Question: at which strain along [0001] under uniaxial stress does the density of ZrNb2V3N6 (P3m1) reach 6.907 g/cm³, within 0.006 g/cm³? We answer this with RPBE calculations in VASP. The list of possible settings is fixed: -1, 0, +1 and +2 %. Runs at other settings are not possible.

Starting point: 0 %. This gives 6.985 g/cm³. So far the result is too high. From physics, stretching a crystal usually lowers its density. The next setting is chosen on the side this points to. +1 % gives 6.944 g/cm³.

Drawing a straight line through the last two results gives about +1.9 %. The next run is at +2 %, the nearest option. The result is 6.904 g/cm³. That is within the tolerance of the target. The search ends here.